# Which of the crystals of four elements has the desired effective hole mass?

We search among 11 crystals of four elements for one whose effective hole mass equals 4.28 mₑ to within 0.10 mₑ. Each candidate is calculated in turn, using mBJ in VASP 6.6.1. Before these calculations, the crystal structures had been relaxed with a different method, namely PBE. From earlier calculations, we know the minimum direct gap of each candidate. The values are collected in the table below.

```
candidate,structure,minimum direct gap (eV)
Si4GeSnO12,C2,5.774
HfSiN2O,Cm,4.629
Zr2HfSiO8,I-4,5.156
NaLiTa2O6,R3,4.615
Ba3HfSn2O9,P4/mmm,3.058
HfTiPb2O6,Amm2,3.475
Zn2SiGeN4,Pc,3.499
VGaSi2O8,I-4m2,1.957
ZrSi2GeO8,Pm,2.729
Mg2HgAsP,P3m1,0.437
Mg2GeSnN4,Pc,2.954
```

In earlier results for crystals of four elements, a larger minimum direct gap has mostly been accompanied by a larger effective hole mass. We use this trend to decide which of the candidates to examine.

Our first calculation is for HfTiPb2O6, and it returns an effective hole mass of 0.66 mₑ. Being below the target, the result points toward a larger minimum direct gap, so we calculate Si4GeSnO12 (5.774 eV) and find 4.28 mₑ. This is within the tolerance around the target of 4.28 mₑ, so the crystal sought has been found.